Here we search for the strain along [100] under uniaxial stress that gives LaYAl2O6 (I-42m) a mean nearest-neighbour distance of 1.9914 Å, within 0.0008 Å. Each run is a calculation with PBEsol in Quantum ESPRESSO 7.5. The available settings are -3.6, -2.4, -1.2 and 0 %, and runs can only be done at these values.

We start at 0 % and get 1.9949 Å.

The current result is too high. We can use what we know, namely that stretching a crystal usually moves its atoms apart, to pick -1.2 % as the next setting. It gives 1.9911 Å.

Good, that lies within the tolerance of the target value. The search ends here.

Interpolating between the runs, the value would be exactly 1.9914 Å at about -1.11 %.